At which share of P replaced by As does VP (NiAs type) reach a density of 6.27 g/cm³, within 0.09 g/cm³? Runs with PBEsol in VASP answer this. Runs are possible only at 0, 33.3, 50, 83.3 and 100 %.

First run at 83.3 % gives 6.85 g/cm³. Too high, and the direction is not yet known. Second run at 100 %: 7.13 g/cm³. The last two runs put the target at about 49 % on a straight line. The closest setting, 50 %, gives 6.26 g/cm³. The target is met within tolerance after three runs. No further runs.